**Data for SiGe (zinc blende): density against share of Si replaced by Sn**

Sought: the share of Si replaced by Sn that gives SiGe (zinc blende) a density of 3.658 g/cm³, within 0.070 g/cm³. All runs were made with revPBE in SIESTA 5.4.2. No settings other than 0, 25, 50, 75 and 100 % were considered in the calculations.

First, a run at 75 % is performed, giving 4.832 g/cm³. This is too high, and the direction cannot be told from one run, so a second run is made at 25 %, giving 4.132 g/cm³. The last step went the right way but not far enough, so 0 %, further on, is taken next. It gives 3.658 g/cm³. This value lies within the tolerance, so the search was concluded after three runs.